This record covers a search among 14 films that contain antimony for an electron affinity of 4.030 eV within 0.040 eV. The electron affinity of each candidate was calculated individually, using LDA in GPAW 26.7.0.

From earlier calculations, the band gap was available for every candidate:

| candidate | crystal structure | film | band gap (eV) |
|---|---|---|---|
| Si6SbN5O3(110) | – | 14 Å, Sb at the surface | 0.66 |
| AlIn2SbAs2(100) | Imm2 | 8.5 Å | 0.85 |
| In2SbAs(11-20) | R3m | 4.4 Å | 1.23 |
| Bi3SbTe5Se(010) | Cm | 4.3 Å | 0.98 |
| In3SbAsP(100) | Imm2 | 4.3 Å | 0.95 |
| AlIn2Sb3(11-20) | P3m1 | 4.5 Å | 1.15 |
| Ga2InSbAs2(11-20) | P3m1 | 4.2 Å | 1.36 |
| Al2InSb2As(100) | I-4m2 | 8.6 Å | 0.58 |
| NaAg2SbS4(100) | I-42m | 15.2 Å | 0.80 |
| Al2SbAs(11-20) | R3m | 10.4 Å | 0.47 |
| Sb4Te3Se3(010) | Cm | 4.1 Å | 1.18 |
| GaInSbAs(11-20) | P3m1 | 4.2 Å | 1.40 |
| Al5InSb6(10-10) | P31m | 19.6 Å | 0.81 |
| GaInSb2(100) | Pmn2_1 | 8.8 Å | 0.94 |

The candidates were ordered using a trend found in earlier results for films that contain antimony: those with a larger band gap mostly had a smaller electron affinity.

The first candidate was Si6SbN5O3(110), with an electron affinity of 4.508 eV.

To bring the value down, a larger band gap was needed. Bi3SbTe5Se(010), at 0.98 eV, was calculated and returned 3.844 eV.

The last two results, joined by a straight line, indicated a band gap of roughly 0.89 eV. The next candidate was AlIn2SbAs2(100) (0.85 eV), giving 4.190 eV.

By linear estimate, the target corresponded to a band gap of about 0.91 eV. GaInSb2(100) was the closest remaining match at 0.94 eV and gave 4.053 eV.

The requirement was met, and no further crystals were examined.